We want the share of Zn replaced by Cd at which ZnS (zinc blende) has a linear thermal expansion coefficient at 300 K of 4.66 ×10⁻⁶/K, to within 0.10 ×10⁻⁶/K. The runs use PBEsol in VASP 6.6.1. The available settings are 0, 25, 50 and 75 %. There are no runs at any other setting.

The first calculation, at 50 %, yields 5.30 ×10⁻⁶/K. That is too high, and one run does not tell us which way to go. So a second run at 75 %: it gives 4.65 ×10⁻⁶/K. That meets the target of 4.66 ×10⁻⁶/K within the tolerance, which ends the search. Interpolated between the runs, the setting for exactly 4.66 ×10⁻⁶/K is about 74.6 %.